Target change in volume per atom of Ga3AlAs4 (P3m1): scan over pressure

The question was at which pressure the change in volume per atom of Ga3AlAs4 (P3m1) would come to −4.1 %, with a tolerance of 0.2 %. Calculations with PET-MAD-S 1.6 in UPET were used to answer it. Runs were limited to 1, 2, 3 and 4 GPa, and the answer was sought among these settings only.

A first run was made at 4 GPa. It gave −5.3 %.

The opening run sat at one end of the range of settings, and its result was too low. That left settings on one side only, and the run at 2 GPa that followed gave −2.8 %.

A straight line through the last two runs reached the target at about 3.0 GPa. The nearest available setting was 3 GPa, which gave −4.1 %.

With this result inside the tolerance, the search was complete after three runs.